The aim of this numerical experiment is to find the biaxial strain in the (001) plane at which the volume per atom of TiTaNbRu3 (Pmm2) reaches 14.86 Å³, within 0.01 Å³, using PBEsol calculations in the unnamed plane-wave code. The setup permits computations at -2.25, -1.5, -0.75 and 0 %, and no further settings are included in the series.

At 0 %, the starting point of the search, the result is 15.04 Å³.

As the current result is too high and stretching a crystal usually gives it more volume, the search continues on the side this indicates, with -1.5 %. That run gives 14.86 Å³. Since this falls inside the tolerance, the search ends, after two runs in total.